For AgCl (rock salt), the biaxial strain in the (111) plane giving a density of 5.37 g/cm³ (within 0.01 g/cm³) is determined by a series of MACE-MPA-0 runs in MACE. No settings other than -3, -2, -1 and 0 % were considered in the runs.

A first run at 0 % gives 5.34 g/cm³. So far the value is too low. -1 % is tried next, since stretching a crystal usually lowers its density. It gives 5.37 g/cm³. The target is thus met within the tolerance after two runs.